Among 9 crystals of four elements, which one has an effective electron mass of 0.406 mₑ to within 0.020 mₑ? I find out by calculating candidates one by one with AM05, in Quantum ESPRESSO. From earlier calculations, the candidates have the minimum direct gaps shown here.

| candidate | minimum direct gap (eV) |
|---|---|
| LiYRhSb (F-43m) | 1.2 |
| MgZn2BeTe4 (P3m1) | 1.7 |
| Cs2TaNbO6 (P4/mmm) | 1.3 |
| Cs2TlBiCl6 (Fm-3m) | 2.1 |
| LiScRhSb (F-43m) | 1.3 |
| Sc2HfGeO7 (Cm) | 4.6 |
| La2YAlO6 (P3m1) | 3.0 |
| Y2ScAlO6 (P-6m2) | 3.2 |
| K2TlBiCl6 (Fm-3m) | 2.0 |

The choice is guided by a trend seen earlier for crystals of four elements. Where the minimum direct gap is larger, the effective electron mass is mostly larger as well. A first calculation, for LiScRhSb, gives an effective electron mass of 0.503 mₑ. Since the result lies above the target, I choose a candidate with a smaller minimum direct gap. It is LiYRhSb (1.2 eV), and the result is 0.394 mₑ. This is the crystal I was looking for.